The aim was a strain normal to the plane of -1.04 % for BaSrZrSnO6 (F-43m), within 0.10 %, by adjusting the biaxial strain in the (001) plane. All runs were LDA calculations in GPAW. We can run at -2, -1, +1 and +2 %, but not at anything in between or beyond those.

I started at +1 %, which gave -0.56 %. So far the value had come out too high. As a crystal that is stretched in a plane usually gets thinner across it, the sensible next step was +2 %, and that run gave -1.08 %. This meets the target of -1.04 %. The answer is therefore +2 %, with -1.08 %, found in two runs.